Screening films with (111) faces for a target surface energy

The target is a surface energy of 0.73 J/m², within 0.04 J/m², among 14 films with (111) faces. The surface energy is obtained for one candidate at a time from EAM calculations in LAMMPS.

For each candidate, the mean nearest-neighbour distance has been obtained in earlier calculations. These values are as follows.

| candidate | crystal structure | film | mean nearest-neighbour distance (Å) |
|---|---|---|---|
| Al2Cu(111) | antifluorite | 16.5 Å | 2.447 |
| NiAg3(111) | Cu3Au type | 6.9 Å | 2.745 |
| MgAg3(111) | Cu3Au type | 7.1 Å | 2.876 |
| Co3Cu(111) | Cu3Au type | 4.1 Å | 2.473 |
| Ni(111) | fcc | 8.0 Å | 2.480 |
| AlCu3(111) | Cu3Au type | 8.5 Å | 2.546 |
| Fe3Ni(111) | Cu3Au type | 6.0 Å | 2.446 |
| Au3Pd(111) | Cu3Au type | 9.5 Å | 2.774 |
| Cu(111) | fcc | 10.5 Å | 2.542 |
| Au(111) | fcc | 21.2 Å | 2.827 |
| Al2Pd(111) | antifluorite | 10.3 Å | 2.572 |
| Nb(111) | bcc | 4.7 Å | 2.588 |
| CuAu3(111) | Cu3Au type | 4.6 Å | 2.619 |
| Ag3Pt(111) | Cu3Au type | 6.9 Å | 2.758 |

In earlier results for films with (111) faces, the mean nearest-neighbour distance and the surface energy mostly move in opposite directions: a larger mean nearest-neighbour distance goes with a lower surface energy. This is used to select candidates.

A first calculation for Ag3Pt(111) yields 1.25 J/m².

This is too high, so a crystal with a larger mean nearest-neighbour distance is taken next: MgAg3(111), whose mean nearest-neighbour distance is 2.876 Å. It gives 0.76 J/m².

This crystal is the one looked for, and no further candidates need to be examined.